At which thickness of a film with (110) faces does the minimum direct gap of CsAu (CsCl type) come to 1.505 eV, within 0.030 eV? Calculations with PBE in Quantum ESPRESSO 7.5 give the answer. Keep in mind that runs exist for 6.2, 9.3, 12.4 and 15.5 Å only.

A first calculation at 9.3 Å yields 1.657 eV.

Too high. Since one point says nothing about the direction, we make a second run at 6.2 Å, which gives 1.933 eV.

The value moved in the wrong direction. A run on the other side, at 15.5 Å, gives 1.399 eV.

The target is now bracketed by 9.3 Å and 15.5 Å. We continue at 12.4 Å, between these two, which gives 1.489 eV.

This is within the tolerance, so the search stops here.